The aim is to find, among 10 crystals that contain hafnium, one with a Young's modulus of 225 GPa, within 10 GPa. Candidates are calculated one by one with PET-MAD-S 1.6 in UPET.

Candidates and their volume per atom, from prior calculations:

| candidate | volume per atom (Å³) |
|---|---|
| HfWMoC2 (R3m) | 12.5 |
| ZrHf2N2 (P2/m) | 14.1 |
| Hf2Te2HF3 (Fmmm) | 23.4 |
| ZrHfTi2N4 (R-3m) | 10.7 |
| ZrHfSiGeO8 (P-1) | 10.6 |
| YHf2 (R-3m) | 25.1 |
| ZrHf2N4 (spinel) | 13.2 |
| Zr4HfV2N7 (Cm) | 11.2 |
| HfGe5N8 (R-3m) | 10.5 |
| Hf3TiMo2N6 (P-62m) | 10.5 |

Earlier results for crystals that contain hafnium show that those with a larger volume per atom mostly have a lower Young's modulus. This guides the choice.

The search starts with Hf2Te2HF3, which gives 90 GPa. Since the value is below the target, a candidate with a smaller volume per atom follows: ZrHf2N4, at 13.2 Å³. Result: 261 GPa. Joining the last two results by a straight line, the target corresponds to a volume per atom near 15.3 Å³. Next is ZrHf2N2, at 14.1 Å³, giving 254 GPa. The search stops here with no match. For the volume per atom, the results so far and the search rule give a range of 14.1 Å³ to 23.4 Å³, which contains no untried candidate. In total, three runs were made, and the closest was ZrHf2N2 with 254 GPa.